The task: among 12 antimony-doped crystals that contain phosphorus, find one whose substitution energy is 0.41 eV, within 0.06 eV. We run MACE-MPA-0 in MACE for one crystal at a time.

We already know the change in volume per atom of each candidate from earlier calculations:

| candidate | crystal structure | defect | change in volume (%) |
|---|---|---|---|
| Cu3PSe4 | I-42m | Sb-doped, cell of 40 atoms | 2.3 |
| Al2GaIn2P5 | R3m | Sb-doped, cell of 30 atoms | 2.2 |
| In6As5P | P3m1 | Sb-doped, cell of 48 atoms | 0.8 |
| NaPN2 | I-42d | Sb-doped, cell of 32 atoms | 6.1 |
| LaRu2P2 | I4/mmm | Sb-doped, cell of 25 atoms | 2.4 |
| Al5As2P3 | R3m | Sb-doped, cell of 30 atoms | 1.4 |
| ZrNiP2 | P4/nmm | Sb-doped, cell of 32 atoms | 2.3 |
| Ga4PN3 | P-43m | Sb-doped, cell of 32 atoms | 5.6 |
| Pd5SnP | P4/mmm | Sb-doped, cell of 28 atoms | 0.2 |
| AlGaInP3 | Imm2 | Sb-doped, cell of 30 atoms | 2.0 |
| CdSnP2 | R3m | Sb-doped, cell of 28 atoms | 0.4 |
| InP | rock salt | Sb-doped, cell of 32 atoms | 2.2 |

Earlier results give us a rule of thumb for antimony-doped crystals that contain phosphorus. When the change in volume per atom is larger, the substitution energy is mostly higher too. This guides which candidate we try. We begin with Sb-doped Ga4PN3 and get 1.82 eV. We are above the target. So we look for a smaller change in volume per atom. Sb-doped LaRu2P2, at 2.4 %, gives 1.33 eV. The result is too high. We move to a smaller change in volume per atom and take Sb-doped In6As5P (0.8 %). It gives 0.43 eV. That is close enough to 0.41 eV. This crystal is the one we wanted.